Using FLEUR and PBEsol, a series of runs was performed on CoAg (R-3m) to locate the pressure at which its maximum atomic spin moment equals 1.78 μB within 0.01 μB. All calculations start from structures relaxed with PBE. Results can be obtained at 0, 3, 6, 9 and 12 GPa, but not at intermediate or further settings.

Starting at 3 GPa, the calculation returns 1.83 μB.

As the value exceeds the target and the direction is not yet known, the next run is placed at 9 GPa. It gives 1.78 μB.

This value meets the target within the tolerance, and the search is therefore complete.